Which of the crystals that contain hafnium has the mean nearest-neighbour distance I need

This page records a search among 14 crystals that contain hafnium for a mean nearest-neighbour distance of 2.268 Å (tolerance 0.030 Å). Calculations were done one by one with PBE in CP2K 2026.2.

I had the mean atomic mass for every candidate beforehand. Here it is:

```
candidate,mean atomic mass (u)
ZrHfPb2O6 (Fm-3m),78
HfAl2PbO6 (Imm2),54
HfSi2GeO8 (Cmm2),36
Hf2Ti2NbC5 (R3m),61
BaSrHfTiO6 (Pmmm),55
HfN (wurtzite),96
ZrHf2SiO8 (I-4m2),50
HfTiTaNbN4 (P2/m),70
HfGa4O8 (C2/m),45
HfIn3N4 (Pm-3m),72
HfSnPb2O6 (R3m),81
Hf2AlGa (Cmmm),113
Hf3As2S3 (P-62m),98
ZrHfN2 (Cm),74
```

The choice follows a trend seen earlier among crystals that contain hafnium, where a higher mean atomic mass mostly goes with a larger mean nearest-neighbour distance.

1. The search starts at Hf3As2S3, whose mean nearest-neighbour distance is 2.579 Å.
2. Too high. I moved to ZrHfN2, whose mean atomic mass is lower at 74 u, and got 2.252 Å.

This is the crystal I was looking for, so the search ends here.